# Matching a prescribed mean nearest-neighbour distance within a set of crystals of space group Pm

The question is which of 9 crystals of space group Pm has a mean nearest-neighbour distance of 1.92 Å, within 0.03 Å. I calculate the mean nearest-neighbour distance for one candidate at a time with LDA in SIESTA. The candidates and their known mean atomic masses:

\begin{tabular}{lr}
\hline
candidate & mean atomic mass (u) \\
\hline
Be3CdO4 & 25.43 \\
Ti2NbWO8 & 41.71 \\
HfTiNbWO8 & 52.59 \\
ZrHfTeSe3 & 105.70 \\
MgZn3Cd4O8 & 49.88 \\
GaAgTeSe & 96.04 \\
ReW2MoSe8 & 106.80 \\
Zn5HgS6 & 59.99 \\
NbW2MoSe5S3 & 87.30 \\
\hline
\end{tabular}

Earlier results for crystals of space group Pm show that those with a higher mean atomic mass mostly have a larger mean nearest-neighbour distance. I use this to guide the choice of the next candidate.

I begin with NbW2MoSe5S3 and obtain a mean nearest-neighbour distance of 2.45 Å.

The value is above the target. I move to Ti2NbWO8, whose mean atomic mass is lower (41.71 u), and obtain 1.94 Å.

That matches the target of 1.92 Å within the tolerance, and I stop after two runs.